We want to know at which biaxial strain in the (11-20) plane the mean nearest-neighbour distance of InBSb2 (P3m1) comes to 2.4417 Å, give or take 0.0008 Å. The calculations were done with MACE-MPA-0 in MACE. I should say that runs are possible at -1.6, -0.8, 0, +0.8 and +1.6 % and at nothing in between.

I started at −1.6 %, which gave 2.4215 Å. The value so far is too low. Since stretching a crystal usually moves its atoms apart, the next setting belongs on the side that corrects this, so I tried 0 %, which gives 2.4375 Å.

The result moved towards the target but didn't reach it, so I went on to +0.8 %, which gave 2.4400 Å. Drawing a straight line through the last two results puts the target at roughly +1.34 %. The closest setting I could use was +1.6 %, and it gave 2.4420 Å. That meets the target within the tolerance, so there was no need to go further. In all, the search used four runs.